The task is to find which of 12 crystals that contain zinc has an effective electron mass of 0.08 mₑ, within 0.01 mₑ. We shall calculate the effective electron mass with PBE in VASP, taking one candidate after another.

Earlier calculations give the band gap for every candidate, as shown here.

| candidate | structure | band gap (eV) |
|---|---|---|
| HfTa2ZnO8 | P2 | 3.67 |
| Zn2Al3GaO8 | R-3m | 3.39 |
| Sc2ZnO4 | spinel | 2.96 |
| ZnHg2S3 | C2 | 1.59 |
| MgZn5Se6 | Cm | 1.32 |
| Zn7Te5Se2 | R3m | 0.53 |
| LiZn2InSe4 | I-42m | 1.36 |
| Zn4Cd4TeSeS6 | Fmm2 | 0.81 |
| Zn2Pb2Se3S | Pm | 0.35 |
| MgZn3O4 | P-43m | 1.27 |
| CsRbCaZnBr6 | F-43m | 2.54 |
| Zn4TeSe2S | Pm | 0.63 |

Among crystals that contain zinc, a larger band gap has mostly gone with a larger effective electron mass in earlier results, and this helps us decide what to try next.

We begin with MgZn3O4, which gives an effective electron mass of 0.20 mₑ.

That is too high, so we pick a crystal with a smaller band gap: Zn4Cd4TeSeS6, whose band gap is 0.81 eV. It gives 0.11 mₑ.

The last two results define a straight line that reaches the target at a band gap of about 0.66 eV. Zn4TeSe2S, with 0.63 eV, is the closest of the remaining crystals, and it gives 0.11 mₑ.

We are above the target, so we go to Zn7Te5Se2, whose band gap is smaller at 0.53 eV. This gives 0.08 mₑ.

This lies within the tolerance, so we have found our crystal after four runs.